The task: find the biaxial strain in the (0001) plane that gives In7Ni4Sb (R3m) a mean nearest-neighbour distance of 2.642 Å, within 0.002 Å. We use CHGNet 0.3.0 in the chgnet package. Only the settings -1.2, 0, +1.2 and +2.4 % are available for a run, and the search stays within them.

The first run, at 0 %, gives 2.653 Å.

The result lies above the target, and one run leaves the direction open. We therefore calculate at +1.2 % and find 2.641 Å.

This meets the target: at +1.2 %, the value is 2.641 Å. In total, the search needs two runs.